### Finding a suitable formation energy among crystals that contain cobalt

We have 8 crystals that contain cobalt and want one whose formation energy is −0.4086 eV/atom, give or take 0.0200 eV/atom. The formation energy is calculated with UPET 0.3.1 at the PET-OMat-S level, one crystal at a time. Earlier calculations give the mean nearest-neighbour distance for every candidate, as shown here.

| candidate | mean nearest-neighbour distance (Å) |
|---|---|
| Co5Ni4Pd (P3m1) | 2.4659 |
| CoSi (P2_13) | 2.3065 |
| CoNi2Si6 (Cmcm) | 2.3213 |
| CoNi2PdPt (Pc) | 2.5543 |
| Mn3Co2Ni4Pt3 (P2/m) | 2.5925 |
| Co3Cu3Sn2 (R-3m) | 2.5577 |
| FeCo2Si (Heusler) | 2.4328 |
| Li6CoBi2 (P-62m) | 2.7964 |

A helpful pattern from earlier results on crystals that contain cobalt is that a larger mean nearest-neighbour distance usually comes with a higher formation energy. We follow it when choosing.

1. The first candidate is Li6CoBi2. Its formation energy comes out as −0.0999 eV/atom.
2. Too high. Following the rule of thumb, we move to a smaller mean nearest-neighbour distance and try Mn3Co2Ni4Pt3 (2.5925 Å), which gives −0.1205 eV/atom.
3. That is too high, so we pick a crystal with a smaller mean nearest-neighbour distance: FeCo2Si, whose mean nearest-neighbour distance is 2.4328 Å. It gives −0.3671 eV/atom.
4. The result is above the target, so the next candidate should have a smaller mean nearest-neighbour distance. We choose CoNi2Si6, with 2.3213 Å, and get −0.4113 eV/atom.

That is close enough to the target of −0.4086 eV/atom, so the search ends with this crystal.